# Finding the share of Sc replaced by Al that gives ScRu (CsCl type) a chosen volume per atom

At which share of Sc replaced by Al does the volume per atom of ScRu (CsCl type) reach 14.574 Å³, within 0.200 Å³? Calculations with PBE in VASP answer this. We are restricted to the settings 0, 33.3, 66.7 and 100 %, since these are the only ones for which calculations can be run.

The first run, at 33.3 %, gives 15.544 Å³.

This is too high, and a single run does not tell us in which direction to move, so a second run is made at 66.7 %. It gives 14.561 Å³. That is within the tolerance, and the search stops here.